# Finding a prescribed band gap within crystals that contain tin

Which of 11 crystals that contain tin has a band gap of 1.796 eV, to within 0.100 eV? To answer this, the band gap is calculated for one candidate at a time, with optB88-vdW in SIESTA 5.4.2. The crystal structures had been relaxed beforehand with another method, r2SCAN.

The table below gives the mean atomic mass of each candidate, which is known in advance.

| candidate | structure | mean atomic mass (u) |
|---|---|---|
| Si2GeSn3O12 | P2 | 37.61 |
| Si7GeSn12 | Pm | 84.69 |
| Fe2NiSn | F-43m | 72.27 |
| Ba2ZrSnO6 | P4/mmm | 58.06 |
| BaGa2SnO6 | P4/mmm | 49.15 |
| Si3Sn | Fm-3m | 50.74 |
| SnSiO4 | P2 | 35.13 |
| TiSiSn2O8 | P3m1 | 36.78 |
| Ba3ZrSn2O9 | P-3m1 | 58.98 |
| Ga5GeSn2 | P3m1 | 82.33 |
| Sr2ZrSnO6 | P4/mmm | 48.12 |

The choice is guided by earlier results for crystals that contain tin, in which those with a higher mean atomic mass mostly have a smaller band gap.

First, SnSiO4 is calculated, giving 2.714 eV. Since the value exceeds the target, the next candidate should have a higher mean atomic mass. This is BaGa2SnO6, at 49.15 u, which yields 0.000 eV. Assuming a straight line through the last two results gives an estimated mean atomic mass of 39.87 u. Of the candidates still open, Si2GeSn3O12, with 37.61 u, is closest. It gives 2.531 eV. As the result lies above the target, the next choice is Sr2ZrSnO6, with a higher mean atomic mass of 48.12 u. It gives 2.469 eV. This brings the search to a close after four runs. The target was 1.796 eV, and the results indicate that the wanted crystal should have a mean atomic mass between 48.12 u and 49.15 u. Since no untried candidate lies between these values, nothing further is computed. The best approach came from Sr2ZrSnO6, at 2.469 eV.